The question is this. At which biaxial strain in the (001) plane does the mean nearest-neighbour distance of KTaO3 (cubic perovskite) reach 2.134 Å, within 0.002 Å? We answer it with calculations using PBE in CP2K. Not every setting can be computed. The runs are limited to -2, -1, 0, +1 and +2 %.

The first run, at 0 %, gives 2.168 Å. Here the result is too high. Since stretching a crystal usually moves its atoms apart, we can tell where to look rather than guess. The next run uses -1 %, and it yields 2.151 Å. The last two runs define a straight line. It meets the target at about -2.0 %, so we take the nearest setting, -2 %. The result is 2.135 Å. That is close enough to 2.134 Å, and we can stop here.